The search covers 12 crystals of space group P2/m that contain sulfur, looking for a Debye temperature of 304.61 K within 5.00 K, and each candidate is calculated individually with MACE-MPA-0 in MACE 0.3.16.

Here are the values of mean nearest-neighbour distance for the candidates, all from earlier calculations:

```
candidate	mean nearest-neighbour distance (Å)
NaW2S4	2.493
AlCdS2Cl	2.468
Pb4TeSeSO	2.749
PdPtS2	2.343
Pb8TeSe6S	3.102
NaFe2S4	2.352
Ge4Te2SeS	2.834
Sn4Te2SeS	3.034
Zn4Te2SeS	2.689
Cd2Sn4Se3S3	2.871
NaV2S4	2.443
FeNiS4	2.219
```

Earlier results for crystals of space group P2/m that contain sulfur show that those with a larger mean nearest-neighbour distance mostly have a lower Debye temperature, which helps guide the choice of the next candidate.

AlCdS2Cl was calculated first and gives a Debye temperature of 282.88 K.

The value falls short, so the next choice is NaFe2S4, whose mean nearest-neighbour distance of 2.352 Å is smaller. Its result is 300.46 K.

Since this meets the target value 304.61 K, the search is finished.